# Worked example: tuning the volume per atom of Si3As4 (P31c) through the biaxial strain in the (0001) plane

For Si3As4 (P31c), we look for the biaxial strain in the (0001) plane at which the volume per atom comes to 21.5 Å³, allowing a deviation of 0.1 Å³. Each run uses PBEsol in the unnamed plane-wave code. Calculations are available only at the following settings: -3.6, -2.4, -1.2 and 0 %.

At 0 %, the first result is 22.7 Å³. Recall that stretching a crystal usually gives it more volume. The value so far being too high, the next run takes −2.4 %, and the result is 21.9 Å³. Drawing a straight line through the last two points gives an estimate of about −3.6 %. We run the nearest setting, −3.6 %, and get 21.5 Å³. We have reached the target of 21.5 Å³ within the tolerance, so we stop.